We search 14 crystals of space group Imma for a bulk modulus of 131 GPa, within 6 GPa, calculating one candidate at a time with PBE in the unnamed plane-wave code.

For each candidate, the volume per atom is already known from previous calculations:

```
candidate  volume per atom (Å³)
ZrPtS4                   21.863
Cd2AgCCl                 18.981
ZrSnS4                   24.471
TiNbN2                   10.218
La2ZrHfO7                14.493
ScZnGaO4                 11.489
YAlO3                    10.396
Mg2SnO4                  11.953
CrAlCdS4                 19.713
ScInN2                   12.280
ZnCdSiS4                 19.908
FeCoSi4                  12.931
MgGa2O4                  10.507
ZrHfSi2S2                16.962
```

Earlier results for crystals of space group Imma show that those with a larger volume per atom mostly have a lower bulk modulus. This guides the choice among the candidates. The calculation for CrAlCdS4, the first candidate, gives 81 GPa. This is too low, so a crystal with a smaller volume per atom is next: ZrHfSi2S2, with 16.962 Å³. It gives 128 GPa. Its value matches the target of 131 GPa within the tolerance, so this is the crystal the search looked for.